One candidate at a time, PBEsol calculations in Elk give the effective electron mass of 11 crystals of two elements, until one reaches 0.149 mₑ within 0.020 mₑ. These calculations start from structures relaxed with another method, PBE. The following table lists the band gap for each candidate, taken from earlier calculations.

| candidate | structure | band gap (eV) |
|---|---|---|
| Y2O3 | P-3m1 | 4.07 |
| CaS | rock salt | 2.26 |
| Cs3Sb | Fm-3m | 0.53 |
| CdSe | wurtzite | 0.41 |
| CaSe | rock salt | 1.99 |
| Sn3As4 | P-43m | 0.31 |
| CaTe | rock salt | 1.50 |
| CdS | wurtzite | 0.97 |
| MgO | rock salt | 4.41 |
| AlN | wurtzite | 3.95 |
| CaO | rock salt | 3.56 |

Among crystals of two elements, a larger band gap mostly goes with a larger effective electron mass, according to earlier results. This guides the choice of candidates.

For CaTe, the first candidate, the result is 0.356 mₑ.

Since the value is above the target, a crystal with a smaller band gap is chosen next. This is Sn3As4, at 0.31 eV, and it gives 0.083 mₑ.

The linear estimate from the last two results is a band gap of about 0.60 eV. The closest remaining candidate is Cs3Sb, with 0.53 eV. It gives 0.138 mₑ.

The value meets the target 0.149 mₑ within the tolerance, so this crystal is the result of the search.